**A search among crystals that contain iridium for a target volume per atom**

This section searches 13 crystals that contain iridium for one whose volume per atom equals 14.73 Å³, allowing a deviation of 0.40 Å³. Each candidate is calculated separately in CP2K with PBE. Values of the mean atomic mass, available beforehand for every candidate, are collected in the table below.

```
candidate           mean atomic mass (u)
TiIrO3 (R3c)                          58
ZrIr3 (Cu3Au type)                   167
GaIr2Bi (P-6m2)                      166
LaIr2Si2 (I4/mmm)                    116
Ni2PdIrSi4 (Pm)                       66
NiIr3Si2Ge2 (Pm)                     105
La2Pd3IrSn4 (P4mm)                   126
Pd3IrSi4 (Pm)                         78
IrSn4 (Ccce)                         133
Al9AgIrRu (P4mm)                      54
AlCuIr (Pmmm)                         94
PtIrWMo (Pmm2)                       167
Au2PtIr (P-6m2)                      195
```

The choice of candidates draws on earlier results for crystals that contain iridium, which indicate that a higher mean atomic mass mostly goes together with a larger volume per atom. As the first candidate, AlCuIr is calculated, yielding a volume per atom of 16.61 Å³. The result is above the target, which points to a crystal with a lower mean atomic mass. For Ni2PdIrSi4, with a mean atomic mass of 66 u, the value obtained is 13.58 Å³. The straight line defined by the last two results reaches the target at a mean atomic mass of approximately 77 u. The next calculation is therefore made for Pd3IrSi4, whose mean atomic mass of 78 u is closest, and gives 14.93 Å³. As this value is within the tolerance of the target, the search is concluded, and this crystal is the one sought.